There are 13 crystals of space group R-3m to choose from. We want one with a mean nearest-neighbour distance of 2.5003 Å, give or take 0.0300 Å. Each candidate is calculated in turn with PBE in Quantum ESPRESSO. For each candidate, the table shows its known mean atomic mass.

```
candidate   mean atomic mass (u)
Mg3Zn2O5                    28.4
TiAl4Co                     35.8
NaScF4                      24.0
ZrMoN2                      53.8
CoRu3Si8                    48.9
Li2NbCo3O8                  29.4
LiSbF4                      34.1
Li3VNi3O8                   25.1
Cd2SeS                      84.0
Cu3Ru                       72.9
BaSr2P2O8                   38.7
Mn3Fe5Pt2                   83.4
ZnHg                       133.0
```

Earlier results give a useful hint, at least for crystals of space group R-3m. The mean atomic masses and mean nearest-neighbour distances mostly move together. So a candidate with a higher mean atomic mass likely has a larger mean nearest-neighbour distance. The first candidate is LiSbF4. Its mean nearest-neighbour distance comes out at 2.1974 Å. That is too low. So the next crystal should have a higher mean atomic mass. We pick ZrMoN2, with 53.8 u. It gives 2.2279 Å. That falls short. Next is Mn3Fe5Pt2, whose mean atomic mass is higher at 83.4 u. The calculation yields 2.4758 Å. The result is within the tolerance of the target value. This crystal is the answer.